The question is which of 13 crystals that contain silicon has a density of 5.477 g/cm³, within 0.300 g/cm³. We calculate the density one candidate at a time, with rev-vdW-DF2 in CP2K.

The table below lists the known mean atomic mass of each candidate.

| candidate | structure | mean atomic mass (u) |
|---|---|---|
| Si6Ge3Sn2C | Cm | 52.99 |
| Si2Ge | P3m1 | 42.93 |
| Si3Ge4C | P3m1 | 48.35 |
| TiNbSi4 | F222 | 42.19 |
| HfSiGe4N8 | C2/m | 43.51 |
| Ti2SiGe | Pmmm | 49.11 |
| Si3Ge4C3 | R3m | 41.08 |
| ZrCo2Si2 | I4/mmm | 53.05 |
| Ta2Ru3MoSi3 | Amm2 | 93.92 |
| SiSeS | Pccm | 46.37 |
| CoNiPt2Si2 | R3m | 93.99 |
| Si6GeSn | P-42m | 44.98 |
| ZrFe2Si2 | I4/mmm | 51.82 |

Among crystals that contain silicon, a higher mean atomic mass has mostly gone with a higher density in earlier results. We use this to decide which candidate to try.

First we calculate Si3Ge4C and obtain 4.111 g/cm³. We are below the target, so we move to a higher mean atomic mass and take ZrCo2Si2 (53.05 u). The result is 6.555 g/cm³. If we draw a straight line through the last two results, the target falls at a mean atomic mass of roughly 50.98 u. The closest candidate left is ZrFe2Si2, at 51.82 u, which yields 6.290 g/cm³. That is too high, so we turn to a crystal with a lower mean atomic mass: Ti2SiGe, whose mean atomic mass is 49.11 u. It gives 5.273 g/cm³. So this is the crystal in question, and no further candidates need to be checked.